Search among 8 crystals that contain lutetium for a formation energy of −1.620 eV/atom, tolerance 0.070 eV/atom. Method: PBE in VASP, one candidate per run.

Mean nearest-neighbour distance for each candidate, known from earlier calculations:

| candidate | structure | mean nearest-neighbour distance (Å) |
|---|---|---|
| SrLuCuS3 | Cmcm | 2.5094 |
| LuMn2Sb2 | P-3m1 | 2.7813 |
| LuTiTeO6 | P312 | 2.0286 |
| Lu4Sb2O | I4/mmm | 2.6776 |
| LaLuTi2O6 | P4/mmm | 2.0990 |
| LuYSc2O6 | P4/mmm | 2.1650 |
| Lu3ZrSe4 | Pm-3m | 2.8040 |
| La5LuO9 | P3m1 | 2.3893 |

Earlier results on crystals that contain lutetium are used here. In that group, the formation energy is mostly higher where the mean nearest-neighbour distance is larger. Lu3ZrSe4 is calculated first and gives −1.382 eV/atom. Above target. Next candidate: LuMn2Sb2, whose mean nearest-neighbour distance is smaller at 2.7813 Å. Result: −0.151 eV/atom. The run on LuMn2Sb2 did not follow the mean nearest-neighbour distance trend. The result moved away from the target. The search goes on. Since the value is too high, we try SrLuCuS3. Its mean nearest-neighbour distance of 2.5094 Å is smaller. The result is −1.661 eV/atom. The target was −1.620 eV/atom. This crystal meets it, so the search stops.